Problem: which of 11 crystals that contain copper has a maximum zone-centre phonon frequency without LO shift of 277.44 cm⁻¹ within 10.00 cm⁻¹? The maximum zone-centre phonon frequency without LO shift is calculated one candidate at a time with PBEsol in the unnamed plane-wave code.

The mean nearest-neighbour distance of each candidate is known from earlier calculations and is listed below.

| candidate | structure | mean nearest-neighbour distance (Å) |
|---|---|---|
| InCuPd2 | I4/mmm | 2.72 |
| Cs2CuBiCl6 | Fm-3m | 2.73 |
| LiCuBrF | P3m1 | 2.07 |
| Al4Ni5Cu | P4/mmm | 2.46 |
| AlCuAg | half-Heusler | 2.52 |
| In2CuSbSe2 | I-4m2 | 2.56 |
| Zr3Al3Cu2Rh | P-62m | 2.59 |
| TiCuRhW | P4mm | 2.60 |
| Li2CuO2 | Immm | 1.94 |
| Al3NiCuIr | Cmcm | 2.46 |
| In3Cu2 | C2/m | 2.71 |

Among crystals that contain copper, a larger mean nearest-neighbour distance has in earlier results mostly gone with a lower maximum zone-centre phonon frequency without LO shift. The choice of candidates follows this rule.

Run 1: Zr3Al3Cu2Rh, 359.43 cm⁻¹. The value is above the target, which calls for a larger mean nearest-neighbour distance. Cs2CuBiCl6, at 2.73 Å, gives 268.16 cm⁻¹. This is the crystal sought. The search is complete after two runs.